## Searching crystals that contain iridium for a target density

Target: a density of 13.3 g/cm³, within 0.4 g/cm³. Candidates: 12 crystals that contain iridium. Method: PBE in VASP 6.6.1, one crystal per run. The mean atomic mass is already known for every candidate and is listed below.

| candidate | structure | mean atomic mass (u) |
|---|---|---|
| PtIrW2 | Pmm2 | 189 |
| Rh3Ir | Pmm2 | 125 |
| Co10NiIr | P3m1 | 70 |
| ScTaIr6B | F-43m | 154 |
| Ni2CuIr | Pmmm | 93 |
| KGdIr2S6 | P4/mmm | 77 |
| Ir3Mo7 | P3m1 | 125 |
| PtIr3 | Cmmm | 193 |
| Ti3Ir3Si2Ge | P-6 | 94 |
| FeAuIr6 | P4/mmm | 176 |
| CdIrO3 | Cmcm | 71 |
| Fe2PdIr | P4/mmm | 103 |

Earlier results for crystals that contain iridium show that those with a higher mean atomic mass mostly have a higher density. We use this to guide the choice of the next candidate.

The first candidate is CdIrO3, and its density comes out at 9.9 g/cm³. That is below the target, so the next candidate should have a higher mean atomic mass: Fe2PdIr, whose mean atomic mass is 103 u. It gives 12.5 g/cm³. The result falls short, so we pick Ir3Mo7, with a higher mean atomic mass of 125 u. Its result is 13.4 g/cm³. That result is within the tolerance, so this crystal is the one sought.